Target transverse speed of sound: a search over crystals of space group R3c

The aim is to find, among 14 crystals of space group R3c, one with a transverse speed of sound of 2.99 km/s ± 0.10 km/s. Candidates are calculated one by one with MACE-MPA-0 in MACE 0.3.16. Earlier calculations give the volume per atom for each candidate. These values are listed below.

<table>
<tr><th>candidate</th><th>volume per atom (Å³)</th></tr>
<tr><td>ScAlO3</td><td>10.020</td></tr>
<tr><td>MgTiO3</td><td>10.596</td></tr>
<tr><td>ScInC3N6</td><td>14.224</td></tr>
<tr><td>NaTaO3</td><td>12.253</td></tr>
<tr><td>Ag3PO3</td><td>14.040</td></tr>
<tr><td>Ag3AsO3</td><td>14.697</td></tr>
<tr><td>AlGaSe3</td><td>21.592</td></tr>
<tr><td>ZrCdO3</td><td>13.522</td></tr>
<tr><td>VInO3</td><td>11.744</td></tr>
<tr><td>TiAlO3</td><td>9.620</td></tr>
<tr><td>AlFeO3</td><td>9.656</td></tr>
<tr><td>NaNbO3</td><td>12.602</td></tr>
<tr><td>RuBiO3</td><td>12.783</td></tr>
<tr><td>GdGaO3</td><td>11.655</td></tr>
</table>

Earlier results for crystals of space group R3c show that those with a larger volume per atom mostly have a lower transverse speed of sound. This guides the choice.

1. The first candidate is VInO3. Its transverse speed of sound comes out at 3.19 km/s.
2. This is too high. A crystal with a larger volume per atom is next: NaTaO3, with 12.253 Å³. It gives 3.25 km/s.
3. Contrary to the rule of thumb, the result for NaTaO3 moved away from the target. The volume per atom is not the only factor here. We go on. To bring the value down, a crystal with a larger volume per atom is chosen. This is RuBiO3 (12.783 Å³), which gives 1.98 km/s.
4. To bring the value up, a crystal with a smaller volume per atom is chosen. This is NaNbO3 (12.602 Å³), which gives 3.05 km/s.

This meets the target of 2.99 km/s. The search ends here.